For Ti4W5 (P-3m1) I wanted the biaxial strain in the (10-10) plane at which the density reaches 12.57 g/cm³, within 0.03 g/cm³. I searched for it with HSE06 calculations in the unnamed code. Runs can be done at -2, -1, 0, +1 and +2 % and at no other setting.

I began with a run at +1 % and got 12.69 g/cm³. The current value is too high. Stretching a crystal usually lowers its density, so I chose +2 % as the next setting. It gave 12.56 g/cm³. Since this lies within the tolerance, no further runs were needed. The search took two runs in total.